Using PBEsol in the unnamed code, we searched for the pressure at which the shortest interatomic distance of Cu2ZnSnS4 (I-4) equalled 2.131 Å within 0.007 Å. Calculations were limited to the settings 0, 0.9, 2.1, 4.5, 9, 15 and 22.5 GPa.

The search started with a run at 0 GPa, which gave 2.271 Å. The result so far was too high. Since pressure usually brings the atoms closer together, the next run used 2.1 GPa, which gave 2.252 Å. A straight line through the last two runs reached the target at about 15.47 GPa. The nearest available setting was 15 GPa, which gave 2.166 Å. Treating the last two results as lying on a straight line gave an estimate of about 20.25 GPa, so the next run was made at 22.5 GPa, yielding 2.131 Å. This fell within the tolerance, so the search was complete after four runs.